# Matching a required refractive index within a set of crystals of three elements

Among 11 crystals of three elements, the search looks for one with a refractive index of 1.75, within 0.04. Each candidate is calculated separately with PBEsol in VASP 6.6.1.

Earlier calculations provide the band gap for the candidates as follows.

| candidate | structure | band gap (eV) |
|---|---|---|
| Ba2ZrO4 | I4/mmm | 3.04 |
| Li4HN | I4_1/a | 1.92 |
| LaScO3 | P2_1/m | 3.82 |
| Na3GaO3 | C2/m | 2.37 |
| SiCO4 | I4_1md | 4.89 |
| Y2TeO2 | I4/mmm | 1.01 |
| Zr3HfO8 | P-4m2 | 4.07 |
| Zr2HfO6 | C2 | 4.65 |
| Ca2NCl | R-3m | 2.24 |
| Si2CO6 | C222 | 5.87 |
| Hf2SN2 | P6_3/mmc | 0.80 |

The choice of candidate follows a trend from earlier results for crystals of three elements: where the band gap is larger, the refractive index is mostly lower.

Calculation of Si2CO6 comes first and gives 1.61. Since the value is below the target, a crystal with a smaller band gap is chosen next. This is SiCO4, at 4.89 eV, and it gives 1.75. This crystal is the one that was looked for, and the search ends after two runs.